Which of 12 crystals of four elements has a mean nearest-neighbour distance of 2.77 Å, within 0.02 Å? We calculate the mean nearest-neighbour distance for one candidate at a time, using PBE in VASP 6.6.1.

The following table lists the mean atomic mass of the candidates, which is already known.

| candidate | structure | mean atomic mass (u) |
|---|---|---|
| YSc2In2N5 | R3m | 48 |
| AlGa3Sb3As | Amm2 | 85 |
| KLaCrO4 | I4mm | 42 |
| CoNiRu2Si8 | C2/m | 45 |
| ZnCdPb6Se8 | P2/m | 128 |
| Na2TaNbSe6 | R3 | 79 |
| Ba2Pd4Ge3P | P4mm | 95 |
| LiInTeSe | I2_12_12_1 | 82 |
| Ba2Sn2SO5 | Pmmm | 62 |
| VNiRu2Si2 | Pmc2_1 | 61 |
| BaCaZr2O6 | Imm2 | 46 |
| GeBi2Te3S | Imm2 | 129 |

The choice was guided by earlier results for crystals of four elements. In that group, those with a higher mean atomic mass mostly have a larger mean nearest-neighbour distance.

Our first candidate is Ba2Sn2SO5, with a calculated mean nearest-neighbour distance of 2.28 Å. This is too low. So we pick a crystal with a higher mean atomic mass: ZnCdPb6Se8, with 128 u. It gives 2.87 Å. The value is too high, so the next crystal needs a lower mean atomic mass. We try Ba2Pd4Ge3P (95 u) and get 2.76 Å. This is within the tolerance of the target. So this is the crystal we were looking for.